# A search by density among crystals that contain cobalt

We search 8 crystals that contain cobalt for a density of 7.7 g/cm³, within 0.1 g/cm³. The calculations use PBEsol in the unnamed plane-wave code. One candidate is done at a time.

The mean atomic mass is known for all of them. It is listed below.

```
candidate	structure	mean atomic mass (u)
Mn2CoRuGe2	P-6m2	69.19
Co3BN3	P4/mmm	32.80
Li3CoNi5Ge3	Imm2	49.26
Al2CoNi5	I4/mmm	50.80
CrCo3Si4	R3	42.64
TiNb5Co8Ag2	P2/m	74.98
MnCoRuSi	F-43m	60.76
CoPtSiGe	Pmn2_1	88.68
```

Earlier results for crystals that contain cobalt show a trend. Those with a higher mean atomic mass mostly have a higher density. This guides the choice.

The search begins with Li3CoNi5Ge3, whose density is 7.5 g/cm³. The last result is too low. So a crystal with a higher mean atomic mass is next: MnCoRuSi, with 60.76 u. It gives 8.6 g/cm³. A straight line through the last two results puts the target at a mean atomic mass of about 51.35 u. Of the candidates left, Al2CoNi5 comes nearest, at 50.80 u. It gives 7.7 g/cm³. This crystal matches the target 7.7 g/cm³. The search stops after three runs.